The aim was to find, among 9 crystals of four elements, one whose effective hole mass is 1.91 mₑ to within 0.07 mₑ, calculating candidates one after another with r2SCAN in the unnamed plane-wave code. Before the calculations, the structures were relaxed with a different method, PBEsol. For each candidate the band gap is already known from earlier calculations:

| candidate | structure | band gap (eV) |
|---|---|---|
| Al2In4As3P3 | Cm | 1.3 |
| ZrTiPb2O6 | Amm2 | 2.6 |
| GaInC3N6 | R3c | 2.5 |
| BaCaZr2O6 | Pm | 3.7 |
| NaLiAg2Cl4 | Pmm2 | 2.6 |
| Cs2GePbCl6 | Fm-3m | 1.5 |
| Y2TaNbO8 | C2 | 4.1 |
| Sc2Al2SiO8 | C2/m | 4.4 |
| Sc2Pb3O5F2 | I4/mmm | 2.8 |

In earlier results for crystals of four elements, the effective hole mass was mostly larger where the band gap was larger. The search uses this as a guide.

The search began with ZrTiPb2O6, with a result of 0.58 mₑ. The result is under the target, so the next choice was Sc2Al2SiO8, with its larger band gap of 4.4 eV. It gives 1.90 mₑ. That is close enough to the target, 1.91 mₑ, and the search ends with this crystal after two runs.